This search seeks the biaxial strain in the (001) plane for which Bi4BrCl3O4 (Amm2) has an in-plane stress of 3.9 GPa, with a tolerance of 0.4 GPa. Each run is a PBE+D3(BJ) calculation performed in VASP 6.6.1. Within this study, a crystal can be evaluated at -3, -1.5, +1.5 and +3 % only.

At -3 %, the initial calculation yields -4.9 GPa. So far the value is too low. It is known that more stretching needs more tensile stress. The search therefore moves to +1.5 %, and the result is 2.1 GPa.

A linear estimate from the two latest runs gives approximately +2.7 %. The nearest available setting is +3 %, where the result is 3.8 GPa. With this result inside the tolerance, the search is complete after three runs.